**Search for a target volume per atom among crystals of space group P4/mmm**

This section looks for a volume per atom of 47.33 Å³, to within 0.60 Å³, among 11 crystals of space group P4/mmm. The volume per atom of each candidate is computed separately with MACE-MPA-0+D3(BJ) in MACE.

The following table lists the mean atomic mass of each candidate, which is already available.

\begin{tabular}{lr}
\hline
candidate & mean atomic mass (u) \\
\hline
LiLaO2 & 44.5 \\
BaTiAl2O6 & 33.5 \\
La2ZnSiO6 & 46.7 \\
Ce3ZrO8 & 53.3 \\
TiPbTeO2 & 82.9 \\
CaHf2PbO6 & 70.0 \\
BaCa2SbN & 70.7 \\
Ba2ZrTiO6 & 51.0 \\
Ba2SrTi3O9 & 43.3 \\
CsBaBr2Cl & 93.1 \\
Sr2HfPbO6 & 65.7 \\
\hline
\end{tabular}

The choice is guided by earlier results for crystals of space group P4/mmm, in which a higher mean atomic mass mostly coincides with a larger volume per atom. The first candidate is CaHf2PbO6, with a volume per atom of 13.87 Å³. Being below the target, this calls for a higher mean atomic mass. CsBaBr2Cl, at 93.1 u, gives 46.97 Å³. This result lies within the tolerance, so this crystal is the one looked for.